Search over share of N replaced by As for the maximum zone-centre vibration frequency of BN (zinc blende)

At which share of N replaced by As does the maximum zone-centre vibration frequency of BN (zinc blende) reach 1031.69 cm⁻¹, within 40.00 cm⁻¹? Calculations with PBEsol in Quantum ESPRESSO 7.5 answer this. Values are available at 0, 25, 50, 75 and 100 %. Other settings have no entries.

We start at 100 %. This gives 729.55 cm⁻¹. The first run used a setting at one end of the range. Its result was too low. Only settings on one side are left. The next run uses 50 % and gives 942.68 cm⁻¹. A linear estimate from the last two runs gives about 29 %. We run at the nearest setting, 25 %, and get 1138.43 cm⁻¹. The results for 25 % and 50 % lie on either side of 1031.69 cm⁻¹. No setting lies between them. Neither result is within the tolerance. The best one is 50 %, which gives 942.68 cm⁻¹. A straight line gives about 39 % for the target.